# Tuning the minimum direct gap of SiC (zinc blende) by thickness of a hydrogen-capped film with (110) faces

For SiC (zinc blende), the thickness of a hydrogen-capped film with (110) faces is varied until the minimum direct gap is within 0.03 eV of 1.92 eV. The runs use PBE in GPAW 26.7.0. The available settings are limited to 6.2, 7.8, 9.3 and 10.9 Å.

At 7.8 Å, the first calculation gives 2.18 eV. The result lies above the target. With only one run the trend is unknown, so 10.9 Å is tried next and gives 1.90 eV. This run is within the tolerance. No further settings are tried.